This section determines the thickness of a hydrogen-capped film with (11-20) faces for which the minimum direct gap of Si3Ge (P3m1) is 1.920 eV within 0.070 eV. All runs use LDA in Quantum ESPRESSO 7.5. Runs are available at 3.8, 5.8, 7.7 and 9.6 Å and at no intermediate or further settings.

The run at 3.8 Å is the first and gives 3.005 eV.
The first run used a setting at one end of the available range, and the result was too high. Only settings on one side are therefore left, and 5.8 Å was run next. It gave 2.333 eV.
Continuing in the same direction to 7.7 Å gives 1.953 eV, as the previous step was too short.
The result is within the tolerance, which ends the search. In total, three runs were needed.